This search goes through 12 crystals that contain oxygen, calculating the mean nearest-neighbour distance of each in turn with PBE in CP2K, until one reaches 1.68 Å within 0.01 Å.

For guidance, the known mean atomic mass of each candidate appears in the following table.

```
candidate  structure  mean atomic mass (u)
MgZnSn2O6         R3                    42
ScNbO4         I-4m2                    34
Ca2LiReO6      Fm-3m                    37
ScTaSn2O6       Pmm2                    56
Ca2VGaO6      P2_1/c                    30
HfTiPb2O6       I4mm                    74
HfGeO4         I-4m2                    53
CsAlO2         Fd-3m                    48
ScAlO3          Pnma                    24
SiGeO4            P2                    27
Ba2TeO          P3m1                   105
Li4TaSbO6         C2                    36
```

Earlier results for crystals that contain oxygen show that those with a higher mean atomic mass mostly have a larger mean nearest-neighbour distance. This guides the choice.

For ScTaSn2O6, the first candidate, the mean nearest-neighbour distance is 2.01 Å.

Above target, so the search moves to a lower mean atomic mass: SiGeO4 at 27 u gives 1.67 Å.

The search ends here, after two runs: this crystal meets the target, 1.68 Å.